**Which biaxial strain in the (0001) plane yields the wanted volume per atom for SrZrN2 (R-3m)**

At what biaxial strain in the (0001) plane does SrZrN2 (R-3m) have a volume per atom of 14.21 Å³, within 0.04 Å³? PBEsol runs in Quantum ESPRESSO 7.5 are used to find out. The available settings are 0, +1.2, +2.4 and +3.6 %, and nothing in between can be run.

Starting at +2.4 % yields 14.77 Å³.

Current value: too high. It is known that stretching a crystal usually gives it more volume. Accordingly, 0 % comes next and gives 14.23 Å³. Here the search ends, since the result is within the tolerance.